At what biaxial strain in the (0001) plane does the volume per atom of Al2SbAs (P3m1) come to 24.8 Å³, within 0.1 Å³? To answer this, we ran calculations with WC in Quantum ESPRESSO 7.5 at a sequence of settings. Only the settings -3, -2, -1 and 0 % were available for runs, and no values between them have been computed.

The first run, at 0 %, gave 25.9 Å³. Since stretching a crystal usually gives it more volume, and the value found so far was too high, the search shifted to −2 %, where the result was 25.2 Å³. A straight line through the last two runs reaches the target at about −3.1 %. The nearest available setting is −3 %, and the run there gave 24.8 Å³. This lies within the tolerance, so the search ended here after three runs.

The runs discussed in this report are summarised below, arranged in the order in which they were performed.

| strain (%) | volume per atom (Å³) |
|---|---|
| 0 | 25.9 |
| −2 | 25.2 |
| −3 | 24.8 |